NiAs (NiAs type): pressure required for a given lattice parameter c

Calculations with PBEsol in the unnamed code were used to find at which pressure the lattice parameter c of NiAs (NiAs type) came to 4.813 Å, within 0.006 Å. Calculations could be carried out only at 0, 5, 10 and 15 GPa.

The first run, at 0 GPa, gave 4.940 Å. It was known that pressure usually shortens the lattice parameters. As the value was too high, 10 GPa was chosen next, and it gave 4.850 Å. The straight line through the two most recent results crossed the target near 14.1 GPa. At 15 GPa, the nearest available setting, the result was 4.814 Å. This met the tolerance, and the search stopped after three runs.